This section determines, by LDA calculations in GPAW 26.7.0, the strain along [110] under uniaxial stress that brings the Fermi velocity of BaHfZn2 (P4/mmm) to 4.10 ×10⁵ m/s within 0.02 ×10⁵ m/s. Crystal structures were relaxed beforehand with PBEsol. Runs can be performed at -2, -1, 0 and +1 %, and at no other setting.

Starting at 0 %, the result is 4.00 ×10⁵ m/s. The value falls short of the target, and the direction of the dependence is not yet known. A second run at -1 % gives 4.04 ×10⁵ m/s.

A straight line through the last two runs reaches the target at about -2.5 %. The nearest available setting is -2 %, which gives 4.13 ×10⁵ m/s. No available setting meets the tolerance. The target 4.10 ×10⁵ m/s lies between the results for -2 % and -1 %, which are neighbouring settings, but neither result is close enough. The closer of the two is -2 %, with 4.13 ×10⁵ m/s. Linear interpolation between the two results reaches the target at about -1.7 %.